A crystal with a given effective electron mass among crystals that contain cadmium

Which of 10 crystals that contain cadmium has an effective electron mass of 0.11 mₑ, within 0.01 mₑ? The effective electron mass is calculated with PBE in GPAW 26.7.0 with local orbitals, one candidate at a time.

From earlier calculations, the candidates have the following minimum direct gaps.

| candidate | structure | minimum direct gap (eV) |
|---|---|---|
| MgCdSeS | Cm | 1.62 |
| ZnCdGe2O6 | R3 | 1.70 |
| MgCdGe2O6 | R3 | 2.30 |
| BeCdSeS | Cm | 1.62 |
| Cd3Pb2TeSe4 | Cm | 1.16 |
| Cd5Te3Se2 | Cm | 0.42 |
| MgZnCdS3 | P3m1 | 1.59 |
| Be3Cd5Te8 | Cm | 1.07 |
| Cd2TeS | P-4m2 | 0.48 |
| ZnCdSeS | Cm | 1.00 |

In earlier results for crystals that contain cadmium, minimum direct gaps and effective electron masses mostly rise together, a larger minimum direct gap going with a larger effective electron mass. This guides the choice. Start with BeCdSeS: 0.19 mₑ. To come down, the search turns to a smaller minimum direct gap: ZnCdSeS (minimum direct gap 1.00 eV) yields 0.11 mₑ. This is the crystal sought. The search took two runs.